For Zn3BeCd4Te8 (Pm), the biaxial strain in the (100) plane is varied until the volume per atom is within 0.06 Å³ of 28.73 Å³. The runs use LDA in the unnamed code. Results can be obtained for -2, -1, 0, +1 and +2 %, and for no setting in between or beyond.

At 0 %, the first calculation gives 29.03 Å³. The value so far is too high. Since stretching a crystal usually gives it more volume, the next setting is -1 %, which gives 28.71 Å³. With this result the target of 28.73 Å³ is met within the tolerance, after two runs in total. An interpolation between the runs puts the exact value of 28.73 Å³ at about -0.94 %.